For BPO4 (I-4), we are looking for the pressure that gives a mean nearest-neighbour distance of 1.4627 Å within 0.0008 Å. Each run is a PBEsol calculation in VASP 6.6.1. Only 0, 4, 8 and 16 GPa are open to us as settings for the runs.

We started at 0 GPa and got 1.4779 Å. So far the result is too high. Since pressure usually brings the atoms closer together, we moved to 8 GPa next, and that gave 1.4690 Å.

Drawing a straight line through the last two results puts the target near 13.7 GPa. We ran the closest available setting, 16 GPa, and got 1.4627 Å. With that inside the tolerance, we can stop. The search used three runs altogether.

All runs from this round are collected below, oldest first.

```
pressure (GPa)  mean nearest-neighbour distance (Å)
0                                            1.4779
8                                            1.4690
16                                           1.4627
```